**Search among crystals of two elements for a given bulk modulus**

Task: among 17 crystals of two elements, find one with a bulk modulus of 149.67 GPa (tolerance 6.00 GPa). Method: WC, in GPAW 26.7.0, one candidate per run. Values of mean nearest-neighbour distance from earlier calculations are as follows.

| candidate | mean nearest-neighbour distance (Å) |
|---|---|
| CdSe (zinc blende) | 2.6309 |
| PtSe (rock salt) | 2.6141 |
| CdO (rock salt) | 2.3446 |
| Mg2Sn (antifluorite) | 2.9187 |
| WSe3 (ReO3 type) | 2.4489 |
| CeS (rock salt) | 2.8096 |
| InN (rock salt) | 2.3235 |
| Na3P (ReO3 type) | 2.7394 |
| RuAs2 (Pnnm) | 2.4389 |
| Si3Ge (P-4m2) | 2.3704 |
| SrTe (rock salt) | 3.3044 |
| MgTe (wurtzite) | 2.7862 |
| LiPb (CsCl type) | 3.0513 |
| MgSe (zinc blende) | 2.5711 |
| ZnTe (zinc blende) | 2.6231 |
| LiI (rock salt) | 2.9611 |
| TaC (rock salt) | 2.2250 |

Among crystals of two elements, a larger mean nearest-neighbour distance has mostly gone with a lower bulk modulus in earlier results. The choice of candidate follows this trend.

1. First candidate: Si3Ge, with a bulk modulus of 88.16 GPa.
2. Since the last result is too low, the next candidate has a smaller mean nearest-neighbour distance: InN, at 2.3235 Å, giving 180.36 GPa.
3. Since the last result is too high, the next candidate has a larger mean nearest-neighbour distance: CdO, at 2.3446 Å, giving 148.40 GPa.

This crystal is the one sought, and the search ends.